# Finding a crystal with the wanted effective electron mass among crystals that contain beryllium

To find which of 10 crystals that contain beryllium had an effective electron mass of 0.44 mₑ (tolerance 0.02 mₑ), I calculated the effective electron mass candidate by candidate using VASP with mBJ. All structures had been relaxed with PBEsol first, and the calculations here were done on those.

Earlier calculations had given the minimum direct gap for every candidate, listed below.

```
candidate           minimum direct gap (eV)
ZnBeO2 (I-42d)                        4.613
BeCd2Se3 (I-4m2)                      2.320
ZnBe3Se2S2 (P3m1)                     4.460
BeTe (zinc blende)                    4.174
MgBeSe2 (P3m1)                        3.817
BeSnO2 (I-42d)                        1.279
LiBeP (P4/nmm)                        2.228
BeCdF4 (Cmmm)                         7.618
KBe2BO3F2 (R32)                      10.137
RbBe2BO3F2 (R32)                      9.907
```

Among crystals that contain beryllium, earlier results showed minimum direct gap and effective electron mass mostly rising together: a larger minimum direct gap usually meant a larger effective electron mass. This guided the choice.

1. The search began with BeCd2Se3, for which I got 0.20 mₑ.
2. That was too low, so I took a crystal with a larger minimum direct gap next: BeCdF4, with a minimum direct gap of 7.618 eV. It gave 0.70 mₑ.
3. The last two points, on a straight line, pointed to a minimum direct gap of about 4.863 eV. Among the remaining crystals, ZnBeO2 with 4.613 eV was closest. It gave 0.45 mₑ.

That was within the tolerance of the target, so this crystal was the one I was looking for.